Target: volume per atom of 20.67 Å³, within 0.80 Å³, among 11 crystals of space group R-3m. Method r2SCAN, program VASP, one candidate per run.

The candidates are listed with their known mean atomic masses:

```
candidate   mean atomic mass (u)
NaYbTe2                      113
Zn2TeSe                       84
CsMgBr3                       79
Cs2CdSe2O6                    57
Cd2SbBr                      107
CsSr4                         97
Ta2Nb3N5                      71
AuIrSe2                      137
SrHgO2                        80
InSbTe2                      123
AlIn3N4                       53
```

Earlier results for crystals of space group R-3m show that those with a higher mean atomic mass mostly have a larger volume per atom. This trend, which holds for crystals of space group R-3m, was used to guide the choice.

The first candidate is Cs2CdSe2O6. Its volume per atom comes out as 18.83 Å³.

This is too low, so a crystal with a higher mean atomic mass is taken next: Ta2Nb3N5, with 71 u. It gives 10.72 Å³.

The result for Ta2Nb3N5 moved away from the target, against the rule of thumb. The mean atomic mass is therefore not all that counts. The search is continued. Since the result is too low, Zn2TeSe follows, its mean atomic mass being higher at 84 u. It gives 21.10 Å³.

This matches the target within the tolerance, and the search ends with this crystal.